For HfTi5N6 (P2/m), the biaxial strain in the (001) plane was varied to bring the mean nearest-neighbour distance to 2.1000 Å, within 0.0010 Å. Each run was a PET-OMat-S calculation in UPET. We were able to run the calculations at -3.6, -2.4, -1.2 and 0 % and at no other settings.

The search began at −1.2 %, with a result of 2.1166 Å. At this point the value was too high. From physics, stretching a crystal usually moves its atoms apart. Following this, −2.4 % was run next and gave 2.1087 Å. A linear estimate from the last two runs put the target at about −3.7 %. The closest setting available was −3.6 %, and the run there gave 2.1003 Å. This met the target of 2.1000 Å within the tolerance, so the search was complete.